The aim was to find, among 11 crystals of space group R-3m, a crystal whose effective hole mass equals 0.7 mₑ to within 0.1 mₑ. Each candidate was calculated in turn using r2SCAN+rVV10 in VASP.

Values of band gap for each candidate, taken from earlier calculations, are listed below.

```
candidate    band gap (eV)
LiYS2                  2.3
AlSiSe                 1.4
NaCuI2                 1.9
SnPbCl4                2.5
LiAgCl2                3.1
NaTlO2                 1.0
ZrIN                   1.0
Pb4Sb2Te2S5            0.4
B                      1.6
Al4C3                  1.7
NaN3                   4.4
```

For crystals of space group R-3m, previous calculations indicate that those with a larger band gap mostly also have a larger effective hole mass, and the next candidate was chosen on this basis. The first candidate, LiYS2, gave an effective hole mass of 0.9 mₑ. To lower the value, a candidate with a smaller band gap was selected. NaCuI2, with 1.9 eV, gave 1.1 mₑ. Contrary to the rule of thumb, the value for NaCuI2 lies further from the target, so the band gap is not all that matters. The search was continued. Since the value was too high, AlSiSe was calculated next, its band gap of 1.4 eV being smaller. The result was 0.4 mₑ. A straight line through the last two results places the target at a band gap of about 1.6 eV. Of the remaining candidates, B (1.6 eV) comes closest, and it gave 0.3 mₑ. The calculation for B moved the result in the wrong direction, showing that other factors besides the band gap play a part. The search went on. Since the value was too low, Al4C3 was calculated next, its band gap of 1.7 eV being larger. The result was 0.8 mₑ. As the value lies within the tolerance, this is the crystal sought, found after five runs.